Using PBE in VASP, candidates among 17 crystals of space group P-4m2 are calculated one by one until one has a volume per atom within 0.5 Å³ of 9.5 Å³. Already available for every candidate is its mean atomic mass:

```
candidate  mean atomic mass (u)
Ge3Te2O                   81.51
Be2H3Br                   16.83
ErGaP2                    74.73
Al3BAs2                   40.27
Si2GeSn                   61.88
Mg3CdSe4                  62.65
Mg2O                      21.54
Ga2GeSe3                  74.83
MgSn2N2                   57.95
Sn2H3Br                   53.39
Ti4Bi2Te                 105.29
Be3TeSe2                  52.10
Mg3ZrN2                   32.03
CaSi3N2                   25.39
ZrPd3Ge2                  92.62
MgGeSb2                   85.11
Si3Sn                     50.74
```

Guide for the choice: in earlier results for crystals of space group P-4m2, the volume per atom is mostly larger where the mean atomic mass is higher. The search begins with Mg3ZrN2, which gives 14.9 Å³. Since the value is too high, the search moves to a lower mean atomic mass. The choice is Be2H3Br (16.83 u), which gives 9.3 Å³. Here the crystal meets the target of 9.5 Å³, and no further candidates need checking.